Tuning the biaxial strain in the (0001) plane to reach a chosen band gap for GaS (P6_3/mmc)

Using optB86b-vdW in VASP, we searched for the biaxial strain in the (0001) plane at which the band gap of GaS (P6_3/mmc) equalled 1.58 eV within 0.02 eV. We took the crystal structures as previously relaxed with PBE+D3(BJ). Runs could be carried out only at -1, 0, +1 and +2 %, so the search was restricted to these settings.

The first run, at 0 %, gave 1.53 eV. As the first value was too low and its trend unknown, a second run was made at +2 %, which gave 1.06 eV. Since the last step had gone the wrong way, we tried -1 % instead, which gave 1.61 eV. The search stopped at the neighbouring settings -1 % and 0 %. Their results enclosed the target of 1.58 eV, yet neither came within the tolerance. Of the two, -1 % came closer, giving 1.61 eV. Interpolating in a straight line gave an estimate of about -0.6 %.

For reference, the runs were tabulated as follows, in the sequence in which they were performed.

```
strain (%)  band gap (eV)
0                    1.53
2                    1.06
-1                   1.61
```